The aim is to find the biaxial strain in the (100) plane at which the density of Zr2TiSnS8 (C2/m) reaches 3.55 g/cm³, within 0.01 g/cm³. Calculations with PBE in Quantum ESPRESSO are used. Only the settings 0, +0.8, +1.6 and +2.4 % are accessible to the calculations.

The first run, at 0 %, gives 3.59 g/cm³. The result so far is too high. The search continues on the side indicated by the fact that stretching a crystal usually lowers its density, with +1.6 % giving 3.53 g/cm³. A linear estimate from the last two runs gives about +1.07 %. The closest setting available is +0.8 %, which yields 3.56 g/cm³. This lies within the tolerance, and the search is complete.